For AlN (wurtzite), the biaxial strain in the (10-10) plane giving a minimum direct gap of 4.225 eV within 0.010 eV is searched for, using LDA as implemented in Quantum ESPRESSO. The crystal structures had previously been relaxed with PBEsol. The settings considered here are restricted to -1.6, -0.8, 0, +0.8 and +1.6 %.

Starting at -1.6 %, the calculation gives 4.279 eV. The first calculation used the setting at one end of the range and gave a value above the target. The search was accordingly restricted to the remaining side, where -0.8 % yielded 4.231 eV. This lies within the tolerance, and the search was concluded after two runs.